Suppose we need the lattice parameter a of LiZnP (half-Heusler) to be 5.5123 Å, within 0.0100 Å. We find the pressure that achieves this by calculating with rSCAN in GPAW 26.7.0 at one setting after another. Keep in mind that the search is limited to the settings 0, 3, 6, 9 and 12 GPa, because runs can only be carried out at these.

Our first calculation is at 0 GPa. The result is 5.7038 Å. The result so far is too high. Since pressure usually shortens the lattice parameters, the next setting should lie on the side that corrects this, so we ran 6 GPa, which gave 5.5677 Å.

A straight line through the last two runs reaches the target at about 8.4 GPa. The nearest available setting is 9 GPa, which gives 5.5131 Å. This result meets the target within the tolerance, so we stopped the search at this point.